Question: which of 13 crystals of three elements has a Young's modulus of 280 GPa, within 9 GPa? We calculate the Young's modulus with SevenNet-l3i5 in SevenNet, one candidate at a time. Known mean nearest-neighbour distances of the candidates, from earlier calculations:

| candidate | structure | mean nearest-neighbour distance (Å) |
|---|---|---|
| Mg2TeS | P4/mmm | 2.7968 |
| Sc5AlN6 | P31m | 2.0554 |
| CoPtGe2 | Pmc2_1 | 2.3911 |
| Ag3Au5Sn8 | C2/m | 2.8712 |
| HfV3N4 | P4/mmm | 2.0558 |
| Ru3OsB8 | Amm2 | 1.9462 |
| HfRuSi2 | Pmma | 2.5420 |
| Ca2AgO3 | C2/m | 2.2497 |
| Sc3InN | Pm-3m | 2.4230 |
| Ti3AlN4 | Pm-3m | 2.1129 |
| Ba8S7O | P-3m1 | 3.0962 |
| La3InO | Pm-3m | 2.7689 |
| FeCo2Si6 | P-3m1 | 2.3112 |

For crystals of three elements, earlier results point one way: a larger mean nearest-neighbour distance mostly comes with a lower Young's modulus. The choice of candidate follows this.

The first run, for HfRuSi2, gives 149 GPa.

The value falls short. A smaller mean nearest-neighbour distance should help, so HfV3N4, at 2.0558 Å. It gives 162 GPa.

Too low. So next a crystal with a smaller mean nearest-neighbour distance: Ru3OsB8, whose mean nearest-neighbour distance is 1.9462 Å. It gives 282 GPa.

So this is the crystal we were looking for.